A target effective electron mass among crystals of space group C2/c that contain sulfur

The question here is which of 10 crystals of space group C2/c that contain sulfur has an effective electron mass of 1.4 mₑ, within 0.1 mₑ. We calculate the effective electron mass for one candidate at a time, using PBEsol in VASP.

For each candidate, the band gap from earlier calculations is listed here.

| candidate | band gap (eV) |
|---|---|
| AlInS2 | 0.362 |
| K2Bi4S7 | 1.149 |
| Na3BSeS2 | 2.296 |
| Li2CS3 | 1.450 |
| Pb2TeS5 | 0.435 |
| Na3BS3 | 2.474 |
| LaNbS4 | 0.315 |
| ZnAg2C4S4N4 | 3.015 |
| K2Sb4S7 | 1.111 |
| InAuS3 | 0.415 |

In crystals of space group C2/c that contain sulfur, as earlier results show, the effective electron mass is mostly larger when the band gap is larger. This served as our guide in the search.

The search begins with InAuS3. Its effective electron mass is 0.5 mₑ.

The last result falls short, so we go to Na3BS3, where the band gap is larger (2.474 eV). The calculation gives 1.4 mₑ.

That matches the target of 1.4 mₑ, and the search stops after two runs.